# Finding the pressure at which MgTiO3 (R-3) reaches a chosen lattice parameter c

Using Quantum ESPRESSO 7.5 with PBEsol, several runs were made to find the pressure at which MgTiO3 (R-3) has a lattice parameter c of 13.6201 Å, allowing a difference of 0.0100 Å. It should be kept in mind that runs are possible only at 0, 2.5, 5 and 7.5 GPa.

At 2.5 GPa, the first calculation gives 13.7770 Å.

At this stage the value is too high. Since pressure usually shortens the lattice parameters, the search moved to 7.5 GPa, and the calculation there gave 13.6146 Å.

This result is close enough to the target of 13.6201 Å, and the search stops after two runs.